# The minimum direct gap of crystals that contain aluminium: a targeted screening

Which of 15 crystals that contain aluminium has a minimum direct gap of 2.40 eV, within 0.10 eV? We calculate the minimum direct gap one candidate at a time with r2SCAN+D3(BJ) in VASP 6.6.1. The calculations start from structures that had already been relaxed with PBE. The table below gives the known mean atomic mass of each candidate.

```
candidate,structure,mean atomic mass (u)
Al2AsP,P3m1,40
AlB5N6,P3m1,14
AlGa3O6,R3,33
AlInSe3,R3c,76
Al2BAsN4,Pm,24
Al2TeC,R3m,48
AlGaIn2N4,P3m1,48
AlGa3InAs5,Imm2,73
AlGaIn2P4,P3m1,56
AlGaInAs3,P3m1,73
AlGa3InP5,Imm2,51
AlGaIn2As4,P3m1,78
AlBiSe3,R3c,95
AlGa3InN5,Imm2,42
Al3InSb2P2,Pm,63
```

Since earlier results for crystals that contain aluminium show a higher mean atomic mass mostly accompanying a smaller minimum direct gap, the search among them relied on this tendency. We begin with AlB5N6, which gives 5.22 eV. To bring the result down, we choose a crystal with a higher mean atomic mass, AlGaIn2P4 at 56 u, which gives 1.03 eV. From the last two results, a linear estimate suggests a mean atomic mass of about 42 u. Among the remaining crystals, AlGa3InN5 (42 u) lies nearest and gives 1.54 eV. A straight line through the last two results puts the target at a mean atomic mass of about 18 u. Of the remaining candidates, Al2BAsN4 comes closest (24 u), and it gives 2.71 eV. A linear estimate from the last two results places the target near a mean atomic mass of 29 u, so we take AlGa3O6, the closest remaining candidate at 33 u, which yields 3.87 eV. Against the rule of thumb, the step to AlGa3O6 moved the result away from the target. The mean atomic mass is therefore not all that matters, and we carry on. Since the result lies above the target, we turn to a crystal with a higher mean atomic mass, namely Al2AsP (40 u), which yields 2.36 eV. This is the crystal that was sought, and the search ends here.